Sought here is the biaxial strain in the (001) plane at which HfSiO4 (Cmmm) attains a band gap of 3.83 eV, within 0.01 eV, as calculated with G0W0@PBE in ABINIT 10.8.3. Geometries come from an earlier relaxation with PBE. Runs are restricted to -3, -2, -1 and 0 %, and no intermediate settings can be computed.

With the first setting, 0 %, the value is 3.74 eV. Because the opening run already used the outermost setting and came out too low, the search could move in one direction only. The next run used -1 %, with the result 3.83 eV. This lies within the tolerance, and the search ends here.